# Tuning the transverse strain of NaNbO3 (R3c) by strain along [0001] under uniaxial stress

The target is a transverse strain of -0.18 % for NaNbO3 (R3c), with a tolerance of 0.03 %. The setting varied is strain along [0001] under uniaxial stress, and each point is calculated with vdW-DF2 in SIESTA 5.4.2. Calculations are available only at -1.5, -0.75, +0.75 and +1.5 %.

At +1.5 %, the first calculation yields -0.33 %. Because a crystal that is stretched in one direction usually shrinks across it, a value that is too low points to -0.75 % as the next setting. That run gives 0.17 %. A straight line through the last two runs reaches the target at about +0.82 %. The nearest available setting is +0.75 %, which gives -0.17 %. This is within the tolerance, so the search ends after three runs.